The aim is to find, among 9 crystals of space group Pmm2 that contain selenium, one whose band gap is 0.4 eV within 0.1 eV. Candidates are done one at a time, with HSE06@PBE in GPAW. All calculations start from structures relaxed with PBEsol. For all candidates the mean atomic mass is known in advance.

| candidate | mean atomic mass (u) |
|---|---|
| Li2HfPbSe4 | 89.43 |
| BeCdTeSe | 82.00 |
| Zn6Te2SeS3 | 68.55 |
| MgZn5Se6 | 68.75 |
| BeCd2HgSe4 | 93.79 |
| MgPbTeSe | 109.52 |
| Mg3CdTe3Se | 80.89 |
| Cd6Te2SeS3 | 92.07 |
| Mg6Te2SeS3 | 48.02 |

Earlier results on crystals of space group Pmm2 that contain selenium give a trend. Where the mean atomic mass is higher, the band gap is mostly smaller. The choice of candidate follows it. The first candidate is Mg3CdTe3Se. Its band gap comes out at 2.5 eV. The result lies above the target. Next is BeCd2HgSe4, with a higher mean atomic mass of 93.79 u. It gives 1.3 eV. By a straight line through the last two results, the target lies near a mean atomic mass of 103.47 u. MgPbTeSe comes closest among the rest (109.52 u) and gives 0.4 eV. This is the crystal that was sought. The search ends.